This search asks which strain along [100] under uniaxial stress gives TiNbV2O8 (Pmmm) a mean nearest-neighbour distance of 1.9676 Å, to within 0.0009 Å. Each step is a PBE calculation in VASP. We can compute the crystal only at -1.6, -0.8, 0, +0.8 and +1.6 %.

We start at 0 % and obtain 1.9731 Å. The current value is too high. It is known that stretching a crystal usually moves its atoms apart, so the search shifts to -0.8 % and finds 1.9679 Å. At -0.8 %, the result of 1.9679 Å lies within the tolerance, and the search ends after two runs.